We are given 10 crystals of four elements. We look for one whose transverse speed of sound equals 3.15 km/s to within 0.07 km/s. Each candidate is calculated separately with PET-OMat-S in UPET. Before starting, we collect the volume per atom of each candidate. These results come from earlier calculations and appear in the table below.

```
candidate	volume per atom (Å³)
Zr2TiNiSi4 (Pm)	15.6
VIr2RuO8 (Cmm2)	10.8
Li4GaBSb2 (R-3m)	17.3
ZrHfSiC (P4/mmm)	16.1
CdCoC2S6 (R-3)	17.3
CrAlMo4N6 (R3)	9.6
Mg2Cd2Te3Se (Pmmm)	26.6
Si5GeSnC (Amm2)	18.5
Al5CoNi3Ru (Amm2)	12.3
Na3SrYSe4 (P-43m)	32.9
```

Among crystals of four elements, a larger volume per atom mostly goes with a lower transverse speed of sound. This is known from earlier results. It helps us choose the next candidate. A first calculation for Li4GaBSb2 yields a transverse speed of sound of 1.73 km/s. This is too low. So we choose a crystal with a smaller volume per atom: CrAlMo4N6, with 9.6 Å³. It gives 4.55 km/s. From the last two points, a straight line predicts a volume per atom of roughly 13.4 Å³. The nearest remaining crystal is Al5CoNi3Ru, with 12.3 Å³. It yields 3.42 km/s. The result exceeds the target. The next candidate should have a larger volume per atom. We take Zr2TiNiSi4, whose volume per atom is 15.6 Å³, and obtain 3.18 km/s. This is within the tolerance. So this crystal is the one we were looking for.